# Volume per atom of SrPtTeO6 (P312) as a function of biaxial strain in the (0001) plane

We search for the biaxial strain in the (0001) plane that brings the volume per atom of SrPtTeO6 (P312) to 13.388 Å³ within 0.030 Å³, using LDA in GPAW. We can run calculations only at -4.5, -3, -1.5 and 0 %.

The search begins at 0 %, which gives 13.571 Å³. The current result is too high, and stretching a crystal usually gives it more volume. The search therefore tries -3 % next and obtains 13.231 Å³. A linear estimate from the last two results points to roughly -1.6 %, so the next run goes to -1.5 %, the closest available setting, and returns 13.405 Å³. That meets the target of 13.388 Å³ within the tolerance, and the search stops.